**Target minimum direct gap for Si15Ge (Amm2): search over biaxial strain in the (010) plane**

Task: find the biaxial strain in the (010) plane at which the minimum direct gap of Si15Ge (Amm2) reaches 0.3 eV, within 0.1 eV. Each run calculates the minimum direct gap with rSCAN in VASP. The structures were relaxed beforehand with PBEsol. Only the settings -2.4, -1.6, -0.8 and 0 % are available for runs.

At -1.6 %, the first calculation gives 0.5 eV. The value is too high. With only one run the direction is unknown, so the next run probes 0 % and gives 0.9 eV. From a straight line through the last two results, the target lies near -2.40 %. At -2.4 %, the closest available setting, the result is 0.2 eV. Result at -2.4 %: 0.2 eV. This meets the target, and the search ends after three runs.